The share of Si replaced by Bi at which Si2N2O (Cmc2_1) attains a prescribed lattice parameter a

At which share of Si replaced by Bi does Si2N2O (Cmc2_1) reach a lattice parameter a of 8.952 Å, within 0.030 Å? This is answered with PET-OMat-S calculations in UPET. Only the settings 0, 8.33, 12.5 and 25 % are available for calculation.

Starting at 8.33 %, the result is 9.206 Å.

The value lies too high. To find which way to go, the next run is at 25 %, and it gives 9.536 Å.

The value moved further from the target. The next run is therefore at 0 %, on the other side. It yields 8.973 Å.

This is within the tolerance. The search is complete.

The table below summarizes the runs described above in their original sequence.

| share replaced (%) | a (Å) |
|---|---|
| 8.33 | 9.206 |
| 25 | 9.536 |
| 0 | 8.973 |